A target defect formation energy among point defects in crystals that contain copper

The aim here is to find, among 12 point defects in crystals that contain copper, one with a defect formation energy of 3.942 eV to within 0.100 eV. Each candidate is calculated in turn using LDA in the unnamed code. For reference, the following table lists the outward shift of the neighbours of each candidate, taken from earlier calculations.

| candidate | crystal structure | defect | mean outward shift of neighbours (Å) |
|---|---|---|---|
| Cu3Au4PdSn4 | C2/m | Pd-on-Cu antisite (site 1 of 3), cell of 36 atoms | 0.03 |
| Cr2CuSe4 | spinel | Cu vacancy, cell of 27 atoms | -0.11 |
| Cu3AuSn4 | C2 | Cu vacancy (site 2 of 3), cell of 31 atoms | -0.07 |
| ZnCu2GeSe4 | I-4 | Ge vacancy, cell of 31 atoms | -0.18 |
| AlGaCu2Se4 | I-4 | Al vacancy, cell of 39 atoms | -0.19 |
| CuGeAs | half-Heusler | Cu vacancy, cell of 23 atoms | -0.12 |
| Cu4Pt | R-3m | Pt vacancy, cell of 34 atoms | -0.05 |
| Mg6CuSb | Amm2 | Cu-on-Sb antisite, cell of 32 atoms | -0.19 |
| Cu3Ag3Sn2 | Pmm2 | Sn vacancy (site 1 of 2), −0.75% biaxial strain in the (100) plane, cell of 31 atoms | -0.04 |
| GaCuGe2O6 | R3 | O vacancy (4-fold site), cell of 39 atoms | -0.20 |
| Cu3Au3Sn2 | Amm2 | Au-on-Cu antisite (11-fold site), cell of 32 atoms | 0.08 |
| Cu2AgSn | P2_1/m | Ag vacancy, cell of 31 atoms | -0.05 |

Among point defects in crystals that contain copper, earlier results indicate that the outward shift of the neighbours and the defect formation energy tend to move in opposite directions. This is used to guide the choice.

First up is the Al vacancy in AlGaCu2Se4, which gives 3.156 eV. Too low, so a smaller outward shift of the neighbours is called for. The next choice is the O vacancy in GaCuGe2O6, at -0.20 Å, and it yields 3.880 eV. That settles it: this is the crystal the search set out to find.